Adjustment of strain along [001] under uniaxial stress to set the mean nearest-neighbour distance of SrZrO3 (I4/mcm)

For SrZrO3 (I4/mcm), the strain along [001] under uniaxial stress is adjusted until the calculated mean nearest-neighbour distance lies within 0.0010 Å of 2.2147 Å. All runs use MACE-MPA-0 in MACE 0.3.16. Only the settings -1.6, -0.8, 0, +0.8 and +1.6 % can be computed.

The first run, at 0 %, gives 2.2214 Å.
The current result is too high, and stretching a crystal usually moves its atoms apart. The search therefore moves to -1.6 %. Result: 2.2080 Å.
The linear estimate based on the last two runs is -0.80 %. At -0.8 %, the nearest setting available, the result is 2.2146 Å.
With this result the target of 2.2147 Å is reached within the tolerance, and the search stops.